### Search over biaxial strain in the (111) plane for a set band gap of TiRuTe (half-Heusler)

The question is which biaxial strain in the (111) plane brings the band gap of TiRuTe (half-Heusler) to 0.488 eV, within 0.010 eV. Calculations with PBEsol in Quantum ESPRESSO answer it. Runs are possible only at 0, +1.5, +3 and +4.5 %.

At 0 %, the first result is 0.739 eV. The first setting lay at the edge of the range. The resulting value was too high. The search could only continue in one direction. It continued with +3 %. The value there is 0.509 eV. The last step went the right way, but not far enough. The next run goes further, to +4.5 %. It gives 0.450 eV. The search ends without a match. The target of 0.488 eV lies between the results for +3 % and +4.5 %. Both results fall outside the tolerance. +3 % comes closest, with 0.509 eV. Linear interpolation puts the target at about +3.5 %.